We look among 14 crystals that contain caesium for one with a band gap of 1.638 eV, to within 0.200 eV. Each candidate is calculated separately with PW91 in FLEUR MaX-R8.1. Before these calculations, all structures had been relaxed with PBE. The mean atomic mass is already known for every candidate and is listed below.

\begin{tabular}{lr}
\hline
candidate & mean atomic mass (u) \\
\hline
Cs2AgSbCl6 (Fm-3m) & 70.81 \\
Cs2CuAsBr6 (Fm-3m) & 88.37 \\
CsAgF2 (R-3m) & 69.69 \\
CsCl (rock salt) & 84.18 \\
CsPbI3 (cubic perovskite) & 144.16 \\
CsRbH2 (R-3m) & 55.10 \\
CsNaCl2 (R-3m) & 56.70 \\
Cs2CuAsI6 (Fm-3m) & 116.57 \\
CsHgCl3 (cubic perovskite) & 87.97 \\
CsCdCl3 (cubic perovskite) & 70.33 \\
Cs2NaLaCl6 (Fm-3m) & 64.04 \\
CsAuF2 (R-3m) & 91.97 \\
Cs2BaZrS4 (P-3m1) & 77.83 \\
CsCuF2 (R-3m) & 58.61 \\
\hline
\end{tabular}

Earlier results for crystals that contain caesium show that those with a higher mean atomic mass mostly have a smaller band gap. We use this to guide the choice of the next candidate.

1. The first candidate is Cs2BaZrS4, and its band gap comes out at 0.000 eV.
2. To bring the value up toward the target, we try a lower mean atomic mass. CsNaCl2, at 56.70 u, gives 4.626 eV.
3. A straight line through the last two results suggests a mean atomic mass near 70.35 u. CsCdCl3, at 70.33 u, is the nearest remaining candidate and yields 1.677 eV.

This is close enough to the target, and the search among the candidates ends here after three runs.